For K2NbSbO6 (P4/mmm), the question is which biaxial strain in the (001) plane gives a band gap of 0.590 eV, with a tolerance of 0.020 eV. The runs use PBEsol in Quantum ESPRESSO 7.5. Calculations are available only at -2.4, -1.6, -0.8 and 0 %.

Starting at −2.4 %, the result is 1.048 eV. The search began at the end of the range of settings, where the result came out too high. This leaves settings on one side only. With −1.6 % the calculation gives 0.896 eV. By a linear estimate from the last two runs, the target lies at about +0.01 %. The closest setting that can be used is 0 %, and it gives 0.601 eV. Since the value is now within the tolerance, no further runs are needed. The search took three runs in all.